## Control of the share of Tl replaced by Sn to set the volume per atom of Hf4Tl3 (P6/mmm)

Objective: the share of Tl replaced by Sn at which Hf4Tl3 (P6/mmm) has a volume per atom of 21.502 Å³, to within 0.002 Å³. Method: PBEsol as implemented in GPAW. Calculations are available only at the following settings: 0, 33.3, 66.7 and 100 %.

An initial run at 0 % gives 21.680 Å³.

With the first result, obtained at the end of the range, exceeding the target, the remaining candidates all lie on one side. 66.7 % follows and yields 21.501 Å³.

With this result inside the tolerance, the search concludes after two runs.

An interpolated value of about 66.3 % corresponds to exactly 21.502 Å³.